At what biaxial strain in the (001) plane does the mean nearest-neighbour distance of Si3Ge4Sn (Cm) come to 2.442 Å (within 0.001 Å)? To find out, we ran PBE calculations in VASP. Runs can only be done at the following settings: -0.8, 0, +0.8 and +1.6 %.

We start at +1.6 % and get 2.466 Å. The value so far is too high. Since stretching a crystal usually moves its atoms apart, the next setting to try is 0 %, and it gives 2.450 Å. A straight line through the last two runs reaches the target at about -0.80 %. The nearest available setting is -0.8 %, which gives 2.443 Å. With that, the result is inside the tolerance and no further runs are needed.